# Finding a crystal with the right surface energy among films with (010) faces that contain antimony

Our goal is to find, among 10 films with (010) faces that contain antimony, a crystal with a surface energy of 0.395 J/m², to within 0.020 J/m². The surface energy is calculated with PBEsol in VASP, one candidate at a time. From earlier calculations, we already know the mean nearest-neighbour distance of each candidate:

| candidate | crystal structure | film | mean nearest-neighbour distance (Å) |
|---|---|---|---|
| BiSb3Te4Se2(010) | Cm | 8.4 Å | 2.7377 |
| CdSb(010) | Pbca | 8.3 Å | 2.7825 |
| Sb2TeSeS(010) | P2_1/m | 4.1 Å | 2.5503 |
| AlGa2SbAs2(010) | Imm2 | 6.2 Å | 2.4906 |
| Al2GaInSb4(010) | Cm | 8.8 Å | 2.6740 |
| Ge2BiSbTe5(010) | Cm | 6.0 Å | 2.7831 |
| In4SbAsP2(010) | Cm | 10.7 Å | 2.5798 |
| Ga2InSb2P(010) | Imm2 | 8.6 Å | 2.5549 |
| In3Sb2P(010) | Imm2 | 20.1 Å | 2.6425 |
| AlInBSb3(010) | Cm | 4.2 Å | 2.3844 |

Among films with (010) faces that contain antimony, earlier results show that a larger mean nearest-neighbour distance mostly comes with a lower surface energy. This guides which candidate we try next.

We start with Ga2InSb2P(010), and its surface energy comes out as 0.585 J/m². The result exceeds the target, so a larger mean nearest-neighbour distance is needed. Al2GaInSb4(010) has 2.6740 Å and gives 0.539 J/m². The result exceeds the target. The next choice, Ge2BiSbTe5(010), has a larger mean nearest-neighbour distance of 2.7831 Å and gives 0.147 J/m². The linear estimate from the last two results is a mean nearest-neighbour distance of about 2.7141 Å. We take BiSb3Te4Se2(010) (2.7377 Å), the closest one left, and get 0.376 J/m². That matches the target of 0.395 J/m², and we can stop after four runs.